This search covers 10 crystals that contain gallium and targets a density of 4.259 g/cm³ within 0.200 g/cm³. The density is calculated for each candidate in turn, with PET-OMAD-S in UPET. The mean atomic mass is already known for each candidate and is listed below.

```
candidate    structure  mean atomic mass (u)
Ga4Ag3          I4/mmm                 86.07
Al3GaP4             Cm                 34.32
GaInSbP3          P3m1                 66.54
Ga3BAs4          P-43m                 64.96
GaInTe3       P6_3/mmc                113.47
GaCo2As           P2_1                 65.63
AlGa3PN3          P3m1                 38.64
Al3Ga3Sb2P4         Cm                 54.79
AlGaIn2Sb4          Pm                101.67
Ga2In2Sb3P       P-42m                 95.67
```

In earlier results for crystals that contain gallium, candidates with a higher mean atomic mass were mostly those with a higher density. This informs which one we try next. Starting with Al3Ga3Sb2P4, we obtain a density of 4.007 g/cm³. The result is below the target. Next is GaCo2As, with a higher mean atomic mass of 65.63 u, giving 9.016 g/cm³. The result is above the target. Next is Ga3BAs4, with a lower mean atomic mass of 64.96 u, giving 5.358 g/cm³. After three runs, the search ends without a match. The results so far, together with the rule guiding the search, place the wanted mean atomic mass between 54.79 u and 64.96 u, but none of the untried candidates falls in that range. The closest result was that of Al3Ga3Sb2P4, at 4.007 g/cm³.